We want to know the strain along [1-100] under uniaxial stress for which the uniaxial stress of WMoSeS3 (P3m1) comes to -4.40 GPa within 0.70 GPa. Calculations with PET-OMat-S+D3(BJ), carried out in UPET, will tell us. Only -3, -1.5, +1.5 and +3 % are available as settings for the runs, and any answer must be chosen from among them.

We begin with a run at -3 %, which gives -6.48 GPa.

Our current result is too low, and we know that more stretching needs more tensile stress. This tells us which side of the range to search, and the next run, with -1.5 %, gives -3.15 GPa.

The search ends without a match. The neighbouring settings -3 % and -1.5 % give results on either side of the target of -4.40 GPa, but neither falls within the tolerance. The closer of the two is -1.5 %, with -3.15 GPa, and a straight line between the two results would reach the target at about -2.1 %.